Here is our question. At which strain along [100] under uniaxial stress does the density of Si7C (Pm) reach 2.488 g/cm³, within 0.004 g/cm³? We answer it with r2SCAN calculations in GPAW. Keep in mind that only a few settings are available. They are -4.5, -3, -1.5 and 0 %.

First we try −1.5 %. We obtain 2.517 g/cm³. The current value is too high. Here the physics helps, since stretching a crystal usually lowers its density. The next setting is therefore 0 %. It gives 2.490 g/cm³. That is what we wanted. The target of 2.488 g/cm³ is reached within the tolerance, and the search ends after two runs.